**Finding the pressure that gives NaLiBrCl (R3m) its wanted lattice parameter a**

At which pressure does the lattice parameter a of NaLiBrCl (R3m) reach 3.8956 Å, within 0.0030 Å? Calculations with LAK in VASP 6.6.1 answer this. The available runs use 0, 0.5, 1 and 1.5 GPa, and nothing lies in between.

At 0 GPa, the first calculation yields 3.9105 Å. So far the value is too high. We know that pressure usually shortens the lattice parameters. This points to 1 GPa as the next setting, and it yields 3.8788 Å. Drawing a straight line through the last two results, we expect the target at about 0.47 GPa. The closest setting we can use is 0.5 GPa, which yields 3.8936 Å. That is close enough to the target of 3.8956 Å, and the search ends here.